A formation energy of -2.503 eV/atom, within 0.100 eV/atom, is wanted from one of 15 crystals of space group R-3m. Calculations with r2SCAN in VASP test the candidates one after another.

We already know the mean nearest-neighbour distances from earlier calculations. They are:

\begin{tabular}{lr}
\hline
candidate & mean nearest-neighbour distance (Å) \\
\hline
K3Ag3As2 & 2.90 \\
Hf8C5 & 2.27 \\
Li3Fe3PdO8 & 2.04 \\
YNi3 & 2.53 \\
TiCrC2 & 2.08 \\
Hf2Ta3C5 & 2.25 \\
TaW2C & 2.32 \\
Sc4CuAg3O8 & 2.03 \\
Al2Cu5Pt & 2.47 \\
Ge5Te3Se2 & 2.90 \\
Mg3Zn2O5 & 2.10 \\
VGaO2 & 2.01 \\
ScAgF4 & 2.15 \\
Ta7Co6 & 2.54 \\
GaInN2 & 2.19 \\
\hline
\end{tabular}

A guide for crystals of space group R-3m: when the mean nearest-neighbour distance is larger, the formation energy is mostly higher. Earlier results show this. We start with YNi3, which gives -0.365 eV/atom. We need to come down, so we choose Sc4CuAg3O8, whose mean nearest-neighbour distance is smaller, at 2.03 Å. This gives -2.541 eV/atom. So this crystal is the one. The search took two runs.